Task: find the pressure at which Al2GaInN4 (P-6m2) has a minimum direct gap of 1.73 eV, within 0.02 eV. The runs use LDA in CP2K. The geometries used here were relaxed with another method, r2SCAN. Runs are possible only at 0, 2, 4, 6 and 8 GPa.

Start at 8 GPa. The result is 2.06 eV. The first value was too high, and it came from an end setting. Only one direction is open. The next run uses 6 GPa and gives 1.99 eV. A straight line through the last two runs reaches the target at about -1.4 GPa. The nearest available setting is 0 GPa. It gives 1.74 eV. This is within the tolerance. The search ends.